We want the biaxial strain in the (0001) plane at which the density of Cd2TeSe (R3m) reaches 5.63 g/cm³, within 0.01 g/cm³, and we find it with bond-order calculations in LAMMPS. We can only run calculations at 0, +1, +2 and +3 %, so those are the settings we have to work with.

We begin with 0 %, which gives 5.84 g/cm³.

Right now we are too high. Here the physics helps: stretching a crystal usually lowers its density. That points us to +2 %, which gives 5.70 g/cm³.

Fitting a straight line to the last two results, we land at roughly +3.0 %. The closest setting is +3 %, and there we get 5.63 g/cm³.

We now hit 5.63 g/cm³ within the tolerance, which finishes the search after three runs.